Goal: find the strain along [100] under uniaxial stress that gives AlB5P6 (Cm) a band gap of 1.048 eV, to within 0.002 eV. Each run is a PBE calculation in Quantum ESPRESSO. The search is limited to -1.6, -0.8, 0, +0.8 and +1.6 %. Runs at other settings are not possible.

At -0.8 %, the first run gives 0.907 eV. The result is below the target. A single run cannot tell the direction, so the next one is at -1.6 %. It gives 0.806 eV. From the last two runs, a straight line hits the target at roughly +0.32 %. At 0 %, the closest setting, the result is 0.985 eV. The linear estimate is about +0.56 %. We use +0.8 %, the nearest setting, and obtain 1.047 eV. This lies within the tolerance of the target. The search took four runs.